## Finding the biaxial strain in the (001) plane at which Si2GeSn (P-4m2) reaches a target strain normal to the plane

Calculations with MACE-MPA-0 in MACE were used to determine the biaxial strain in the (001) plane at which Si2GeSn (P-4m2) attains a strain normal to the plane of −1.6 %, within 0.2 %. Only the settings -1.5, -0.75, +0.75 and +1.5 % are accessible in the present set of runs.

Our initial setting of −0.75 % gives 0.8 %.

At this stage the result was too high. It is known that a crystal that is stretched in a plane usually gets thinner across it, so +1.5 % was chosen next, giving −1.6 %.

The result agrees with the target of −1.6 % within the tolerance, so the search stopped here.